# Strain along [001] under uniaxial stress and the density of Ti3PtSi4 (Pm)

At which strain along [001] under uniaxial stress does the density of Ti3PtSi4 (Pm) reach 6.491 g/cm³, within 0.004 g/cm³? Calculations with PBEsol in VASP 6.6.1 answer this. We can compute results at -2, -1, 0, +1 and +2 %, and at no other setting.

First, a run at 0 %. It gives 6.468 g/cm³.

The current result is too low. Because stretching a crystal usually lowers its density, the search turned to −1 %, which gave 6.490 g/cm³. The value falls within the tolerance. The search took two runs in all.